At what biaxial strain in the (0001) plane does AlInO3 (R3m) have a lattice thermal conductivity at 300 K of 34.64 W/(m K), within 0.20 W/(m K)? Calculations with PET-OMAD-S+D3(BJ) in UPET 0.3.1 answer this. Of all possible settings, only -1.5, -1, -0.5 and 0 % are covered by calculations.

The first run, at 0 %, gives 30.23 W/(m K). Too low a value at the very first setting, which lies at one end of the range, leaves settings on one side only. Of these, -0.5 % is tried next and gives 31.83 W/(m K). On a straight line through the previous two results the target falls at about -1.38 %. Running at -1.5 %, the nearest setting, gives 34.63 W/(m K). The search is complete after three runs, since the result lies within the tolerance.